### Locating the pressure at which Li2HfF6 (P-31m) attains a target volume per atom

For Li2HfF6 (P-31m), the pressure required for a volume per atom of 10.43 Å³ within 0.06 Å³ is located by successive PET-OMAD-S runs in UPET 0.3.1. Calculations are available only at the following settings: 0, 3, 6 and 9 GPa.

At 9 GPa, the initial calculation yields 9.78 Å³.
It is known that pressure lowers the volume per atom. As the value so far is too low, the search moves to 3 GPa, which gives 10.45 Å³.
With this result inside the tolerance, the search concludes after two runs.
Interpolating between the calculated points, 10.43 Å³ is reached at about 3.18 GPa.